Finding the right uniaxial strain along z for a chosen volume per atom in Ag (fcc)

At what uniaxial strain along z does the volume per atom of Ag (fcc) reach 17.55 Å³, to within 0.05 Å³? Calculations with PBE in the unnamed code answer the question. Any answer has to come from a short list, since runs are available at -4.96, -1.8, 0 and +0.14 % and nowhere in between.

Starting at 0 %, we obtain 17.85 Å³.

Because stretching a crystal usually gives it more volume, a value that is too high points towards -1.8 %. Running that setting yields 17.53 Å³. This falls within the tolerance of the target, and the search ends after two runs.